## Tuning the lattice parameter c of Al6CuIr (P-6m2) by pressure

The aim was to find the pressure at which Al6CuIr (P-6m2) attained a lattice parameter c of 7.617 Å within 0.007 Å. Calculations were performed with PBE in Quantum ESPRESSO 7.5. Only the settings 0, 1.5, 3 and 6 GPa were available for the calculations.

The search began at 0 GPa, which gave 7.663 Å. It is known that pressure usually shortens the lattice parameters. As the current value was too high, 1.5 GPa was tried next and yielded 7.632 Å.

The last step went in the right direction but not far enough, so the next run was made further on, at 3 GPa. It gave 7.597 Å. The results for 1.5 GPa and 3 GPa, adjacent among the available settings, enclosed the target of 7.617 Å, but both missed the tolerance. With 7.632 Å, 1.5 GPa was the closer of the two. A linear estimate between them located the target near 2.1 GPa.

The following table records every run described above, in chronological order.

| pressure (GPa) | c (Å) |
|---|---|
| 0 | 7.663 |
| 1.5 | 7.632 |
| 3 | 7.597 |